Calculations with MACE-MPA-0 in MACE 0.3.16 search 13 crystals that contain platinum for a mean nearest-neighbour distance of 2.82 Å, within 0.02 Å. One candidate is calculated at a time. The mean atomic mass of each candidate is already known. It is listed below.

```
candidate   structure  mean atomic mass (u)
CoPd4PtSi3         Pm                 84.88
YPtSn2         P4/mmm                130.35
K4CrPtF12        R-3m                 35.08
NiPd2Pt           R3m                116.65
PtBi4          P4/nbm                206.20
NiPt3Si4       P2_1/m                 94.53
Mn5Co3NiPt       P4mm                 70.53
Ni3PtSi8         R-3m                 49.65
LiPtRhBi        F-43m                128.48
TiPt2SnS8        C2/m                 67.77
Pd3Pt3Sb2       I-4m2                143.50
AlCoPt           I4mm                 93.67
Fe3Ni3Pt2        P4mm                 91.72
```

Earlier results for crystals that contain platinum show that those with a higher mean atomic mass mostly have a larger mean nearest-neighbour distance. This trend guided the choice of candidates. The search begins with CoPd4PtSi3, which gives 2.42 Å. This falls short of the target. Pd3Pt3Sb2 is chosen next, since its mean atomic mass of 143.50 u is higher. The result is 2.82 Å. This crystal is the one sought. The search needed two runs in total.